We sought the pressure at which the band gap of Na2AsPH8O10 (Pm) reaches 5.36 eV, within 0.03 eV. The band gap was calculated with r2SCAN in GPAW. Only 0, 3, 6 and 9 GPa are available as settings for the runs.

The run at 0 GPa gives 5.11 eV.

An extreme setting was tried first. It gave a value that was too low, which left settings on one side only. The second run, with 3 GPa, gave 5.31 eV.

The target was not yet reached, so we went on to 6 GPa. It gives 5.44 eV.

3 GPa and 6 GPa are adjacent settings, and the target of 5.36 eV falls between their results. Neither result lies within the tolerance. The search therefore ends without a match. The nearest result is 5.31 eV, from 3 GPa. By linear interpolation, the target would be reached near 4.2 GPa.